Runs with PBE in GPAW were used to locate the pressure at which the minimum direct gap of KLuS2 (R-3m) equals 3.145 eV to within 0.005 eV. The set of possible settings is fixed: 0, 0.5, 1 and 2 GPa.

Starting at 2 GPa, the result is 3.097 eV. The first result, taken at the outermost setting, was under the target. The search can only move one way from there, so 1 GPa followed, giving 3.146 eV.

This is within tolerance: 3.146 eV at 1 GPa, against a target of 3.145 eV, reached in two runs. Between the calculated points, 3.145 eV would be hit at about 1.020 GPa.